**Reaching a wanted mean nearest-neighbour distance in MgTi2O4 (spinel): a scan of the biaxial strain in the (001) plane**

Using r2SCAN in VASP, we search for the biaxial strain in the (001) plane that gives MgTi2O4 (spinel) a mean nearest-neighbour distance of 1.979 Å, within 0.001 Å. At settings other than -1, 0, +1 and +2 %, no runs could be done.

The search begins at 0 %, and the result there is 1.984 Å. Up to this point the value was too high. It is known that stretching a crystal usually moves its atoms apart, so the search moved to -1 % and obtained 1.977 Å. The target of 1.979 Å lies between the results for -1 % and 0 %, which are neighbours among the available settings. Neither result is within the tolerance, so the search found no matching setting. The nearest is -1 % at 1.977 Å, and linear interpolation puts the target at about -0.7 %.